The target is a volume per atom of 30.1 Å³ for LaPb3 (Cu3Au type), with a tolerance of 0.1 Å³. The setting to be varied is the share of Pb replaced by Bi. All runs use PBEsol in VASP. The choice of setting is limited. A run can be made at 0, 33.3, 66.7 and 100 % only.

The search starts at 0 %, which gives 29.1 Å³. The value from the first run is too low. That run used the outermost setting, so nothing lies further in that direction. We therefore turn to 66.7 %, and obtain 29.9 Å³.

The direction was correct, yet the target was not reached. We continue to 100 %. The result is 30.1 Å³. This is within the tolerance. No further run is needed.